For Ga2InBN4 (Cm), we look for the pressure that gives a mean nearest-neighbour distance of 1.740 Å, accepting a deviation of 0.002 Å. The runs are done with SIESTA at the PBEsol level. In this protocol, the allowed settings are fixed to 0, 5, 10 and 20 GPa. Intermediate settings cannot be run.

The starting point is 0 GPa, with a result of 1.783 Å. Known from physics: pressure usually brings the atoms closer together. With the current value too high, the search moves to 10 GPa and obtains 1.760 Å.

A straight line through the two latest points gives about 18.7 GPa. We run the nearest available setting, 20 GPa, and get 1.740 Å. The target is reached within the tolerance after three runs, and the search is complete.